Runs with SevenNet-0 in SevenNet are made on 10 crystals of space group P6_3mc that contain carbon, one candidate at a time, to find one with a bulk modulus of 122.9 GPa to within 5.0 GPa.

For each candidate, the volume per atom from previous calculations is listed below.

```
candidate  volume per atom (Å³)
NbSiC2                     12.3
LaNbInC                    19.7
ZrSi2C3                    12.3
SiC                        10.5
TaSiC2                     12.2
ScNbInC                    17.0
YNbInC                     18.6
TiNbInC                    15.6
WSiC2                      11.6
CuSeCN                     19.8
```

As a guide: in earlier results for crystals of space group P6_3mc that contain carbon, a larger volume per atom usually came with a lower bulk modulus.

First up is YNbInC, which gives 107.5 GPa. As the result is below the target, the next candidate should have a smaller volume per atom. ScNbInC, at 17.0 Å³, comes out at 121.4 GPa. That matches the target of 122.9 GPa. Search closed after two runs.